Which of 9 crystals that contain titanium has a density of states near the Fermi level of 0.36 states/eV per atom, within 0.02 states/eV per atom? Candidates are calculated one by one with r2SCAN in VASP. For each candidate, volume per atom is already known from earlier calculations:

| candidate | structure | volume per atom (Å³) |
|---|---|---|
| ZrTi3Ge2 | I4mm | 17.2 |
| Ti6GaSb | P-6m2 | 17.0 |
| TiNbAl2Ru4 | P4/mmm | 14.2 |
| La2TiFeO6 | Fm-3m | 12.1 |
| Ti2MoCN2 | I4mm | 9.9 |
| TiMoGe2 | P-6m2 | 15.9 |
| TiTa3Nb2C3 | Cm | 13.8 |
| Ti2Cu5AgW2 | P4mm | 14.1 |
| HfTiNbN3 | P3m1 | 10.6 |

Earlier results for crystals that contain titanium show that a larger volume per atom mostly comes with a higher density of states near the Fermi level. This guides the choice of candidate. La2TiFeO6 is run first and gives 0.25 states/eV per atom. This lies below the target. A crystal with a larger volume per atom is tried next: TiTa3Nb2C3, at 13.8 Å³. The result is 0.35 states/eV per atom. This crystal meets the target within tolerance. The search stops here.